Question: at what biaxial strain in its plane does the band gap of Ge2TeSe (single layer) reach 1.16 eV, within 0.01 eV? I answered this with HLE17 calculations in VASP 6.6.1. The input structures are PBEsol-relaxed. There are no runs outside -1.5, -0.75, 0, +0.75 and +1.5 %, so intermediate settings cannot be checked.

Starting at +0.75 % gives 1.09 eV. That is too low, and one run does not show which direction helps, so I ran -0.75 % as well: 0.96 eV. A straight-line estimate through the last two runs gives about +1.56 %. Running the nearest setting, +1.5 %, yields 1.16 eV. The target was 1.16 eV, and this result is within the tolerance, which ends the search.